Goal: find the pressure at which the mean nearest-neighbour distance of HfNb4C2N3 (R3m) is 2.192 Å, give or take 0.001 Å. The calculations are done with SevenNet-0 in SevenNet. Runs can only be done at the following settings: 0, 4, 8 and 16 GPa.

We start at 0 GPa and get 2.221 Å. We know that pressure usually brings the atoms closer together. With the current value too high, that points toward 8 GPa, which comes out at 2.206 Å. A linear estimate from the last two runs gives about 15.5 GPa. The nearest setting we can use is 16 GPa, and it gives 2.192 Å. With that, the result is inside the tolerance and no further runs are needed.